# Determination of the biaxial strain in the (001) plane that sets the density of CoNiB2 (Amm2)

Target: a density of 7.37 g/cm³ for CoNiB2 (Amm2), within 0.03 g/cm³. Variable: biaxial strain in the (001) plane. Method: PBEsol in Quantum ESPRESSO. Runs are possible only at the following settings: -3, -1.5, 0, +1.5 and +3 %.

The search starts at 0 %, which gives 7.51 g/cm³. With the result too high, the search turns to the side indicated by physics: stretching a crystal usually lowers its density. Accordingly, +3 % is run next and returns 7.23 g/cm³. Fitting a straight line to the last two results puts the target near +1.5 %. The run is made at +1.5 %, the nearest available setting, and gives 7.37 g/cm³. That lies within the tolerance, so no further run is needed. Total: three runs.

Below, the complete sequence of runs is given as a table, from first to last.

| strain (%) | density (g/cm³) |
|---|---|
| 0 | 7.51 |
| 3 | 7.23 |
| 1.5 | 7.37 |